Screening crystals of four elements for a target band gap

The task is to find, among 14 crystals of four elements, a crystal with a band gap of 2.819 eV to within 0.100 eV. Each candidate is calculated in turn with r2SCAN in the unnamed plane-wave code. Values of the formation energy from earlier calculations are available for all candidates and appear in the table that follows.

```
candidate           formation energy (eV/atom)
Sr3Cu2PbO6 (C2)                        -1.9812
Ti4CoNi3Si4 (Pm)                       -0.8425
AlGaIn2N4 (R3m)                        -0.5050
Li3TaSe3S (R3m)                        -1.2282
Sr2Ca2Sb2O (Imm2)                      -1.8214
AlGaIn2O6 (R3)                         -2.2216
K2GeSnSb2 (P3m1)                       -0.3694
Ca2ScBiO6 (R-3)                        -2.6510
YNi2B2C (I4/mmm)                       -0.5857
Nb6AlSiC4 (P-6m2)                      -0.6561
Ta4Nb3MoC6 (Pm)                        -0.6308
ThCuAgS3 (Cmcm)                        -1.1901
ZrHfTiN3 (C2/c)                        -1.8940
InSb2BrO4 (P4/mmm)                     -1.4540
```

Among crystals of four elements, a higher formation energy has mostly gone with a smaller band gap in earlier results, which helped direct the search.

We begin with Sr3Cu2PbO6, which gives 0.940 eV. To raise the result, we choose a crystal with a lower formation energy, Ca2ScBiO6 at -2.6510 eV/atom, which gives 2.876 eV. The search thus ends with this crystal as the one that was sought.